The question addressed here is at which share of N replaced by P the lattice parameter b of Al2In3AsN4 (R3m) reaches 3.504 Å, within 0.030 Å. It is answered by r2SCAN calculations in VASP 6.6.1. The available runs are restricted to 0, 50, 87.5 and 100 %, and no intermediate settings can be computed.

At 87.5 %, the first calculation yields 4.011 Å. The first result lies above the target, but the direction in which to proceed cannot be inferred from one run. At 100 %, the value is 4.080 Å. The value moved away from the target. Reversing direction, the run at 50 % gives 3.814 Å. The last step was in the correct direction but too small. A further step to 0 % yields 3.519 Å. With this result inside the tolerance, the search ends.